Finding the biaxial strain in the (0001) plane that gives Al2AsP (R3m) a chosen minimum direct gap

For Al2AsP (R3m), the biaxial strain in the (0001) plane is to be found at which the minimum direct gap comes to 1.81 eV ± 0.03 eV. Each setting is calculated with PBEsol in VASP. We can perform runs at 0, +1, +2 and +3 %, but at no other settings.

Starting at 0 %, the result is 2.12 eV.

The value obtained at the extreme setting used first is too high. This leaves only the settings on one side to be examined, beginning with +2 %, for which the calculation gives 1.81 eV. The result lies close enough to the target of 1.81 eV, and the search stops after two runs.